**Search over biaxial strain in the (100) plane for a target volume per atom of NiCu2Ru (Cm)**

The task was to determine at which biaxial strain in the (100) plane NiCu2Ru (Cm) has a volume per atom of 12.31 Å³ to within 0.03 Å³. I answered it with PET-OMat-S runs in UPET. The available settings are limited to -2, -1, 0, +1 and +2 %, and I have no runs at any other value.

Starting point: 0 %, result 12.18 Å³. At this point the result is too low. I know that stretching a crystal usually gives it more volume, so the next setting to try is +2 %. It gave 12.48 Å³.

A straight line through the last two runs reaches the target at about +0.9 %. The nearest available setting is +1 %, which gave 12.33 Å³. The result lies within the tolerance of the target, so no further runs are needed.